Biaxial strain in the (0001) plane and the maximum zone-centre phonon frequency without LO shift of Al2GaAs3 (P3m1)

For Al2GaAs3 (P3m1), the biaxial strain in the (0001) plane is sought that gives a maximum zone-centre phonon frequency without LO shift of 386.46 cm⁻¹ to within 0.90 cm⁻¹. Each setting is evaluated with PET-MAD-S 1.6+D3(BJ) in UPET 0.3.1. Because the runs were restricted to -2.4, -1.2, 0, +1.2 and +2.4 %, intermediate settings are not considered here.

At -1.2 %, the initial calculation yields 388.24 cm⁻¹. With the result above the target and no direction yet known, a second run at -2.4 % is needed. It gives 394.86 cm⁻¹. Because the last change led away from the target, the next setting, 0 %, lies on the other side. It gives 383.87 cm⁻¹. The target 386.46 cm⁻¹ falls between the results for -1.2 % and 0 %, which are adjacent settings. Both miss the tolerance. Closest: -1.2 %, at 388.24 cm⁻¹. A straight line between the two results crosses the target near -0.7 %.